Using MACE-MPA-0 in MACE 0.3.16, we searched for the strain along [1-100] under uniaxial stress giving a maximum zone-centre phonon frequency without LO shift of 228.92 cm⁻¹ for MgHgTeSe (R3m), to within 0.60 cm⁻¹. The search was limited to the settings for which runs were possible, namely -4.5, -3, -1.5 and 0 %.

The search began at -1.5 %, with a result of 224.59 cm⁻¹. As the value was too low and the direction unclear, we made a second run at -4.5 %. The result was 233.90 cm⁻¹. Following a straight line through the previous two runs to about -2.9 %, we ran at the nearest setting, -3 %, and obtained 229.26 cm⁻¹. This was within the tolerance, and the search ended after three runs.